### Adjusting the share of Si replaced by In to reach a required lattice parameter a of Si5Ge3 (P-43m)

At which share of Si replaced by In does the lattice parameter a of Si5Ge3 (P-43m) come to 5.60 Å, within 0.01 Å? This was determined from r2SCAN calculations in GPAW 26.7.0. Only a fixed set of settings can be used for the runs, namely 0, 5, 10 and 20 %.

Starting at 20 %, the result is 5.68 Å. 5 % was taken next, giving 5.56 Å. This follows because the first run, made at an extreme setting, was too high, so only settings on one side were left. A linear estimate from the last two runs puts the target at about 10.0 %. The closest setting available, 10 %, was used and gives 5.60 Å. With this, the tolerance is satisfied and the search was stopped.

The runs are summarized in the following table, in chronological order.

| share replaced (%) | a (Å) |
|---|---|
| 20 | 5.68 |
| 5 | 5.56 |
| 10 | 5.60 |